# Finding the biaxial strain in the (0001) plane that gives BaZrNi10 (P6/mmm) its desired density of states near the Fermi level

Calculations with PBE, performed in Quantum ESPRESSO 7.5, are used to locate the biaxial strain in the (0001) plane at which BaZrNi10 (P6/mmm) has a density of states near the Fermi level of 1.20 states/eV per atom, within 0.01 states/eV per atom. Within this study, a crystal can be computed at -2, -1, 0, +1 and +2 % only.

The first run, at 0 %, gives 1.17 states/eV per atom. Because the value is below the target and its trend is not yet known, the next run is placed at +1 %. It gives 1.20 states/eV per atom. This meets the target within the tolerance, and two runs were needed in all.